### Picking out one of the crystals of three elements by its density of states near the Fermi level

Our goal is a density of states near the Fermi level of 0.275 states/eV per atom, within 0.010 states/eV per atom, among 12 crystals of three elements. We compute the density of states near the Fermi level of one candidate after another with r2SCAN in GPAW 26.7.0. r2SCAN+rVV10 supplies the relaxed structures on which these calculations rest. The mean atomic mass is known for all candidates. The table collects it.

```json
[
  {"candidate": "SiPb2C", "structure": "P-6m2", "mean atomic mass (u)": 113.62},
  {"candidate": "SiGe2C", "structure": "P-6m2", "mean atomic mass (u)": 46.34},
  {"candidate": "Si2GeC3", "structure": "P3m1", "mean atomic mass (u)": 27.47},
  {"candidate": "TaSi2C3", "structure": "P3m1", "mean atomic mass (u)": 45.53},
  {"candidate": "Ge2PbC", "structure": "P3m1", "mean atomic mass (u)": 91.12},
  {"candidate": "CuSn3O4", "structure": "P4mm", "mean atomic mass (u)": 60.46},
  {"candidate": "CuSnO2", "structure": "P4mm", "mean atomic mass (u)": 53.56},
  {"candidate": "Ge2SnC", "structure": "P3m1", "mean atomic mass (u)": 69.00},
  {"candidate": "SiGeC", "structure": "P-3m1", "mean atomic mass (u)": 37.58},
  {"candidate": "ReWTe4", "structure": "P-6m2", "mean atomic mass (u)": 146.74},
  {"candidate": "SiSn2C", "structure": "P-6m2", "mean atomic mass (u)": 69.38},
  {"candidate": "Cd2TeSe", "structure": "P4/nmm", "mean atomic mass (u)": 107.85}
]
```

Earlier results on crystals of three elements point to a trend: where the mean atomic mass is higher, the density of states near the Fermi level is mostly higher. This trend guides the choice. We start with Ge2SnC, whose density of states near the Fermi level comes out at 0.393 states/eV per atom. The value is too high. Next comes SiGeC, whose mean atomic mass of 37.58 u is lower, and it gives 0.164 states/eV per atom. The last two results, on a straight line, place the target at a mean atomic mass near 52.81 u. CuSnO2 lies closest with 53.56 u and gives 0.281 states/eV per atom. This crystal meets the requirement, and we end the search.